Which of 12 crystals that contain vanadium has a density of states near the Fermi level of 0.686 states/eV per atom, within 0.030 states/eV per atom? The density of states near the Fermi level is calculated for one candidate at a time, with PBEsol in Quantum ESPRESSO 7.5. The mean nearest-neighbour distance of each candidate is known from earlier calculations. The table below lists them.

| candidate | structure | mean nearest-neighbour distance (Å) |
|---|---|---|
| V3Te4 | C2/m | 2.65 |
| VMoSe5 | I4mm | 2.31 |
| Mg2VFeO6 | P4/mmm | 1.96 |
| V2O5 | I4/mmm | 1.77 |
| Li3VTe4 | Pm-3m | 2.95 |
| V6FePd | Pm-3 | 2.35 |
| VS2 | Pnnm | 2.31 |
| ZrVC2 | R3m | 1.97 |
| V2CdSnO6 | R3 | 1.94 |
| Nb3VC2N2 | Cm | 2.14 |
| HfV3 | Cmmm | 2.50 |
| VGe3 | Pm-3n | 2.58 |

Guide for this search: among crystals that contain vanadium, those with a larger mean nearest-neighbour distance mostly have a higher density of states near the Fermi level. This comes from earlier results.

First: V6FePd. Result: 0.806 states/eV per atom.

The result is above the target. Nb3VC2N2 has a smaller mean nearest-neighbour distance (2.14 Å) and is tried next. It gives 0.571 states/eV per atom.

That is too low. Next comes a crystal with a larger mean nearest-neighbour distance: VMoSe5, at 2.31 Å. It gives 0.671 states/eV per atom.

This crystal fits. The search is complete after three runs.